Picking from crystals that contain tantalum the crystal closest to a target maximum zone-centre phonon frequency without LO shift

We look among 10 crystals that contain tantalum for one whose maximum zone-centre phonon frequency without LO shift is 171.2 cm⁻¹, to within 20.0 cm⁻¹. Each candidate is calculated separately with MACE-MPA-0 in MACE 0.3.16.

Known beforehand, the mean atomic mass of the candidates:

```json
[
  {"candidate": "ScTaGa2Ni2 (Pmc2_1)", "mean atomic mass (u)": 80},
  {"candidate": "Ta3Cu4 (I4/mmm)", "mean atomic mass (u)": 114},
  {"candidate": "Zr3Ta3Al2C4 (P3m1)", "mean atomic mass (u)": 77},
  {"candidate": "K2TaBiO6 (Fm-3m)", "mean atomic mass (u)": 56},
  {"candidate": "Ta6WC7 (C2/m)", "mean atomic mass (u)": 97},
  {"candidate": "Sr2TaS2O2 (Imm2)", "mean atomic mass (u)": 65},
  {"candidate": "TaSbSe5 (I4mm)", "mean atomic mass (u)": 100},
  {"candidate": "HfTa3O8 (Cmmm)", "mean atomic mass (u)": 71},
  {"candidate": "ZrTaCN (P3m1)", "mean atomic mass (u)": 75},
  {"candidate": "TaIr2W (P4/mmm)", "mean atomic mass (u)": 187}
]
```

Among crystals that contain tantalum, a higher mean atomic mass has mostly gone with a lower maximum zone-centre phonon frequency without LO shift in earlier results, so the search uses that.

We start with Ta3Cu4, which gives 202.2 cm⁻¹.

Since that is too high, we pick a crystal with a higher mean atomic mass, namely TaIr2W at 187 u. It gives 171.9 cm⁻¹.

This is the crystal that was sought, with a value matching 171.2 cm⁻¹.